This study searches among 11 films with (11-20) faces that contain ruthenium for one with a surface energy of 2.24 J/m², to within 0.07 J/m², calculating candidates one by one with MACE-MPA-0 in MACE. For each candidate, the mean nearest-neighbour distance has been computed before. The following table lists these values.

| candidate | crystal structure | film | mean nearest-neighbour distance (Å) |
|---|---|---|---|
| RuBiO3(11-20) | R3c | 11.6 Å | 2.0806 |
| PdRuSi4(11-20) | R-3m | 6.1 Å | 2.4340 |
| NiRu(11-20) | R-3m | 6.6 Å | 2.5244 |
| RhRu(11-20) | R-3m | 8.1 Å | 2.6263 |
| CoNiRu(11-20) | P3m1 | 3.9 Å | 2.4013 |
| Al4CuRu(11-20) | R-3m | 6.1 Å | 2.4822 |
| BaRu2O6(11-20) | P-31m | 5.3 Å | 1.9259 |
| ZrRuN2(11-20) | R-3m | 9.9 Å | 2.0970 |
| IrRu(11-20) | WC type | 6.8 Å | 2.6279 |
| NiRuSi4(11-20) | R-3m | 5.8 Å | 2.3384 |
| NiRu2(11-20) | P-3m1 | 3.9 Å | 2.4863 |

Previous work on films with (11-20) faces that contain ruthenium indicates that a larger mean nearest-neighbour distance usually accompanies a higher surface energy. This relation helps decide which candidate to try next.

The first candidate is PdRuSi4(11-20), and its surface energy comes out as 1.12 J/m².

Since the last result is too low, RhRu(11-20) is chosen next for its larger mean nearest-neighbour distance of 2.6263 Å. The calculation gives 2.67 J/m².

Joining the last two results with a straight line points to a mean nearest-neighbour distance of about 2.5730 Å. Among those still untried, NiRu(11-20) (2.5244 Å) is nearest, and its result is 2.52 J/m².

The result lies above the target, so the next choice is Al4CuRu(11-20), with a smaller mean nearest-neighbour distance of 2.4822 Å. This gives 1.15 J/m².

A straight line through the last two results puts the target at a mean nearest-neighbour distance of about 2.5158 Å. Of the crystals left, NiRu2(11-20) comes nearest (2.4863 Å), and it gives 2.51 J/m².

The search for a crystal with a target of 2.24 J/m² stops here without a result. Judging from the computed values and the guiding rule, such a crystal would need a mean nearest-neighbour distance between 2.4822 Å and 2.4863 Å, and no candidate left to try lies in that interval. The nearest value came from NiRu2(11-20), which reached 2.51 J/m².